### A survey of crystals that contain selenium for a prescribed density

The search covers 11 crystals that contain selenium, of which one with a density of 4.4 g/cm³, to within 0.1 g/cm³, is required. Each candidate is calculated individually with MACE-MPA-0+D3(BJ) in MACE.

The following table lists the candidates together with their known mean atomic mass.

| candidate | mean atomic mass (u) |
|---|---|
| Mo2SeS3 (C2/m) | 61 |
| Hf3Se2S4 (Cm) | 91 |
| Ga9In3TeSe2S9 (P31m) | 64 |
| Zn4SeS3 (Cm) | 55 |
| Mo2SeS3 (P2/m) | 61 |
| ZnSe (zinc blende) | 72 |
| Bi2TeSe2 (R-3m) | 141 |
| AlGaCu2Te2Se2 (C2) | 80 |
| Ga4Te2SeS (P3m1) | 81 |
| Ga2TeSe (R3m) | 87 |
| Cd4HgSe5 (P6_3mc) | 105 |

Previous results for crystals that contain selenium indicate that the density is mostly higher where the mean atomic mass is higher. This relation informs the selection.

The first candidate is Ga4Te2SeS, for which the density comes out as 5.1 g/cm³. Since the value exceeds the target, the next candidate should have a lower mean atomic mass. The choice falls on Ga9In3TeSe2S9 (64 u), which gives 4.4 g/cm³. This crystal thus satisfies the criterion, and the search ends here.